# Selecting the pressure for a given volume per atom in GaIn3Sb2P2 (Cmm2)

Calculations with PET-OMAD-S in UPET are used to find the pressure at which the volume per atom of GaIn3Sb2P2 (Cmm2) matches 28.249 Å³, with a tolerance of 0.090 Å³. Runs were possible at 0, 1, 2, 3 and 4 GPa only, and the discussion below is confined to these settings.

A first run is made at 4 GPa, yielding 26.469 Å³.
At 2 GPa, the calculation gives 27.267 Å³. This setting was selected because the preceding value was too low and because pressure lowers the volume per atom.
Drawing a straight line through the two most recent results, the target would be met at approximately -0.5 GPa. The calculation is therefore made at 0 GPa, the nearest available setting, and gives 28.232 Å³.
This is sufficiently close to the target value of 28.249 Å³, and the search ends here.

The table that follows records each run in turn, from the first to the last.

| pressure (GPa) | volume per atom (Å³) |
|---|---|
| 4 | 26.469 |
| 2 | 27.267 |
| 0 | 28.232 |